### LiMgN (half-Heusler) and its minimum direct gap: a scan of biaxial strain in the (110) plane

The minimum direct gap of LiMgN (half-Heusler) is calculated at several values of biaxial strain in the (110) plane with r2SCAN in Quantum ESPRESSO, until it reaches 2.985 eV to within 0.009 eV. These calculations start from structures that had already been relaxed with PBE. Results can only be obtained for -2.4, -1.6, -0.8 and 0 %.

The initial calculation, at −0.8 %, returns 2.915 eV. As the result is too low and the direction is not yet known, a further run is made at 0 %. This gives 2.847 eV. A linear estimate from the last two runs puts the target at roughly −1.62 %. The closest setting available is −1.6 %, and it gives 2.979 eV. This meets the target within the tolerance, so the search is complete after three runs.